### Exercise: screening crystals of three elements for a chosen formation energy

Among 14 crystals of three elements, which one has a formation energy of −1.37 eV/atom, within 0.09 eV/atom? I find out with PBEsol calculations in CP2K 2026.2, one crystal at a time. For each candidate, the mean nearest-neighbour distance is known from earlier work, and I collect the values in the following table.

| candidate | mean nearest-neighbour distance (Å) |
|---|---|
| GeSnTe2 (P4/mmm) | 3.0895 |
| Hf3AlC (Cmcm) | 2.3831 |
| Ga2HgS4 (I-4) | 2.3343 |
| GeSnPb6 (P-42m) | 2.8778 |
| LaNi2Ge2 (I4/mmm) | 2.5514 |
| NaWO3 (cubic perovskite) | 2.0938 |
| TaSiGe2 (P3m1) | 2.4665 |
| Al2GaN3 (Cmc2_1) | 1.9053 |
| TlAgSe2 (I-4m2) | 2.7334 |
| La4Bi3Sb (Pm-3m) | 3.2876 |
| Na3SbO4 (I-43m) | 2.1344 |
| Al4AsP3 (P-43m) | 2.3953 |
| ZrTiN2 (P4/mmm) | 2.1981 |
| WPO4 (I4_1/a) | 1.6943 |

For crystals of three elements, a larger mean nearest-neighbour distance has mostly gone with a higher formation energy in earlier results, and this guides my choice. My first calculation is for GeSnTe2, which gives −0.18 eV/atom. Since the value is too high, I move to TaSiGe2, whose mean nearest-neighbour distance is smaller at 2.4665 Å. The result is 0.65 eV/atom. With TaSiGe2 I am further from the target than before, against the rule of thumb. Mean nearest-neighbour distance is not all that matters here, and I keep searching. I need a lower value, so I go to a crystal with a smaller mean nearest-neighbour distance. For WPO4, with 1.6943 Å, I get −1.31 eV/atom. This is the crystal I was after, which ends the search.